Using GPAW 26.7.0 with PBEsol, we search for the strain along [0001] under uniaxial stress at which VSn2 (P6_422) has a mean nearest-neighbour distance of 2.8953 Å, to within 0.0040 Å. Runs can be done at 0, +1.2, +2.4 and +3.6 %, but not at any setting in between or beyond.

At +3.6 %, the first result is 2.9204 Å. Physics helps here: stretching a crystal usually moves its atoms apart. As the current value is too high, we move to +1.2 %. The result is 2.8729 Å. From a straight line through the two latest results, the target should be reached at about +2.3 %. Running at +2.4 %, the nearest option, gives 2.8965 Å. This result is close enough, so no further runs are needed.